At which biaxial strain in the (0001) plane does the mean nearest-neighbour distance of TaCo3 (R-3m) reach 2.4732 Å, to within 0.0010 Å? We answer this with PET-OMAD-S calculations in UPET. We can run the calculations at -1.2, 0, +1.2 and +2.4 %, and at no other settings.

Starting at 0 %, we get 2.4595 Å.
Our value is too low. It is known that stretching a crystal usually moves its atoms apart. Following that, we try +1.2 % and obtain 2.4691 Å.
That moved toward the target but not far enough. The next run, at +2.4 %, gives 2.4766 Å.
Between +1.2 % and +2.4 % the result crosses the target of 2.4732 Å, yet neither setting is close enough. The best we can offer is +2.4 %, which gives 2.4766 Å. Interpolating linearly between the two gives an estimate of about +1.9 %.